Problem: 10 crystals of the Cu3Au type that contain platinum are candidates for a transverse speed of sound of 1.6 km/s, within 0.1 km/s. We calculate them one by one with SevenNet-l3i5 in SevenNet.

Start from volume per atom, known for each candidate from earlier calculations.

```
candidate	volume per atom (Å³)
PtW3	15.973
PdPt3	15.629
Au3Pt	17.337
MnPt3	15.222
InPt3	16.657
Pd3Pt	15.464
Ag3Pt	17.268
Co3Pt	12.189
Mn3Pt	12.377
Cu3Pt	12.909
```

Use the trend found earlier for crystals of the Cu3Au type that contain platinum: a larger volume per atom mostly means a lower transverse speed of sound.

First, PdPt3. Its transverse speed of sound comes out as 1.8 km/s.

To bring the value down, we choose a larger volume per atom. InPt3 has 16.657 Å³ and gives 1.7 km/s.

Its value matches 1.6 km/s within the tolerance, so this is the crystal looked for.